The aim was to find the share of Pd replaced by Pt that brings the density of states near the Fermi level of FePd3 (Pmmm) to 0.934 states/eV per atom, within 0.006 states/eV per atom. I calculated it with PBE in the unnamed code. Calculations are possible at 0, 33.3, 50, 83.3 and 100 % only, and at no other setting.

I started at 83.3 %, which gives 0.998 states/eV per atom. The value is too high. With a single run the direction is not yet clear, so I tried 33.3 % next, which gives 0.934 states/eV per atom. With this result the search is finished, after two runs in total.